### Effect of strain along a shortest lattice vector under uniaxial stress on the density of states near the Fermi level of TiBr3 (single layer)

This section determines the strain along a shortest lattice vector under uniaxial stress at which TiBr3 (single layer) has a density of states near the Fermi level of 0.530 states/eV per atom, within 0.007 states/eV per atom, using PBE in SIESTA 5.4.2. Only the following settings are available for the runs: -1.5, -0.75, 0, +0.75 and +1.5 %.

The search begins at 0 %, which gives 0.589 states/eV per atom. This is above the target, and one run does not show which way to go, so a second run is made at +1.5 %. It gives 0.659 states/eV per atom. Drawing a straight line through the last two results puts the target near -1.26 %, so the next run is at -1.5 %. It gives 0.527 states/eV per atom. That is close enough to 0.530 states/eV per atom, so the search stops after three runs.